We ask at which share of N replaced by As the lattice parameter b of Al2Ga3InN6 (Cm) reaches 3.917 Å, within 0.040 Å. We answer this with WC calculations in SIESTA. Calculations are available only at 0, 33.3, 66.7, 83.3 and 100 %.

We begin with 33.3 %, which gives 3.398 Å. The result lies below the target. A second run at 0 % is needed to find the direction. It yields 3.220 Å. The previous step increased the distance to the target. We therefore try 83.3 % on the other side. The result is 3.936 Å. With this result inside the tolerance, the search stops.